The task was to set the pressure so that YNbO4 (Cmmm) had a band gap of 2.285 eV, within 0.006 eV. Calculations with PBE in VASP 6.6.1 answered it. The available settings were 0, 3, 6 and 12 GPa. No others could be used.

First we tried 0 GPa. That gave 2.257 eV. The first run had used the setting at one end of the range. Its result was too low. Only settings on one side were left. The next was 6 GPa. It gave 2.319 eV.

From the last two runs, a straight line gave about 2.7 GPa. We took 3 GPa, the closest available. It gave 2.287 eV. That met the tolerance. The search was over after three runs.